### Reaching a target formation energy in ZrSn3Se8 (P-3m1) by varying the share of Se replaced by S

The question: at which share of Se replaced by S does the formation energy of ZrSn3Se8 (P-3m1) reach -0.819 eV/atom, within 0.010 eV/atom? Calculations with r2SCAN+D3(BJ) in GPAW answer it. Runs are available only at 0, 12.5, 62.5, 75 and 100 %.

We begin at 62.5 %. The result is -0.793 eV/atom. Too high so far. We cannot yet tell which way to move. The second run, at 100 %, yields -0.874 eV/atom. Draw a straight line through the last two results. It meets the target near 75 %. We run the nearest setting, 75 %, and get -0.818 eV/atom. This falls within the tolerance. No further runs are needed.

Here is the full list of runs, in the order in which they were made.

\begin{tabular}{lr}
\hline
share replaced (\%) & formation energy (eV/atom) \\
\hline
62.5 & -0.793 \\
100 & -0.874 \\
75 & -0.818 \\
\hline
\end{tabular}